What share of O replaced by S puts the volume per atom of CaZnO2 (Pmmn) at 16.9 Å³? Within 0.3 Å³ is good enough. We try settings one by one with WC in SIESTA 5.4.2. The choices are 0, 25, 50, 75 and 100 %. Those are the only settings we can run.

Start with 0 %. It comes out at 11.5 Å³. The first run used the extreme setting. Its value came out too low. That leaves one direction. We try 25 % and get 13.7 Å³. A linear estimate from the last two runs says about 61 %. Closest available is 50 %. It gives 16.8 Å³. Close enough to 16.9 Å³. We can stop.